Among 13 crystals that contain tantalum, a crystal with a density of states near the Fermi level of 0.57 states/eV per atom (tolerance 0.04 states/eV per atom) is sought. Each candidate is calculated separately with r2SCAN+SOC in the unnamed code. The candidates and their mean nearest-neighbour distance, as obtained in earlier calculations:

| candidate | structure | mean nearest-neighbour distance (Å) |
|---|---|---|
| Ti2Ta | Cmcm | 2.7745 |
| TaVGe | P4/nmm | 2.5789 |
| TiTaVN3 | P-6 | 2.0083 |
| Ta2RuCN2 | Pm | 2.0216 |
| TaMoN2 | Pmm2 | 2.1922 |
| TaWCN | Pmm2 | 2.2095 |
| TaNbVN3 | P-6 | 2.0575 |
| Zr3TaC4 | Cmmm | 2.2945 |
| TaNbP2 | P4/mmm | 2.5245 |
| TaW | Fd-3m | 2.7925 |
| Ta3AgPtW3 | Pmmm | 2.7715 |
| TaNb3 | Fm-3m | 2.8607 |
| HfTaMo4 | Cmmm | 2.7431 |

For crystals that contain tantalum, earlier results indicate that mean nearest-neighbour distance and density of states near the Fermi level mostly rise together: a larger mean nearest-neighbour distance goes with a higher density of states near the Fermi level. This relation is used to select candidates.

For TaNbVN3, the first crystal calculated, the density of states near the Fermi level comes out as 0.23 states/eV per atom. The value is too low. Zr3TaC4, with its larger mean nearest-neighbour distance of 2.2945 Å, is calculated next and yields 0.19 states/eV per atom. Contrary to the guiding assumption, Zr3TaC4 gives a value further from the target. Mean nearest-neighbour distance alone does not account for the result. Further candidates are calculated. Since the value falls short of the target, the search moves to a larger mean nearest-neighbour distance. TaVGe, at 2.5789 Å, gives 0.55 states/eV per atom. The result agrees with the target of 0.57 states/eV per atom within the tolerance. This crystal is therefore the one sought, found after three runs.